## Biaxial strain in the (001) plane required for a target volume per atom in PdIrSi2 (Pmn2_1)

Question: at which biaxial strain in the (001) plane does the volume per atom of PdIrSi2 (Pmn2_1) reach 13.85 Å³, within 0.05 Å³? The answer is obtained from PBEsol calculations in Quantum ESPRESSO 7.5. Calculations are available only at -3, -1.5, 0, +1.5 and +3 %.

An initial calculation at 0 % gives 14.29 Å³. It is known that stretching a crystal usually gives it more volume. As the value so far is too high, the search continued with -1.5 %. The result was 14.06 Å³. By a linear estimate from the two latest runs, the target lies at about -2.9 %. The run is made at -3 %, the nearest possible setting, and gives 13.83 Å³. This meets the target within the tolerance. No further runs were made.